Target band gap for Al2GaInP4 (Pm) and the shear strain between [001] and [100] that gets there

We want the shear strain between [001] and [100] that brings the band gap of Al2GaInP4 (Pm) to 1.286 eV, give or take 0.004 eV. Calculations with PBE+D3, run in ABINIT, are used to find it. The geometries used here come from an earlier relaxation with LDA. Worth bearing in mind that runs are limited to 0, +2.25, +4.5 and +6.75 %.

At 0 % the calculation returns 1.366 eV. Value too high on the first run, at the limit of the range. With only one side left to try, +4.5 % is the obvious next step. It returns 1.322 eV. By a linear estimate the target sits at about +8.2 %, so the next run is at the nearest available setting, +6.75 %. Result: 1.284 eV. That is near enough to 1.286 eV. Search finished after three runs.